We looked for the pressure that brings the lattice parameter a of Pt2SiGe (P4/mmm) to 2.980 Å (tolerance 0.001 Å), calculating with PBE in VASP. The settings open to us are limited to 0, 2, 4 and 8 GPa.

Starting at 0 GPa, we obtain 2.988 Å. At this stage the value is too high. Given that pressure usually shortens the lattice parameters, the next setting is 4 GPa, at 2.980 Å. That falls within the tolerance, which ends the search after two runs.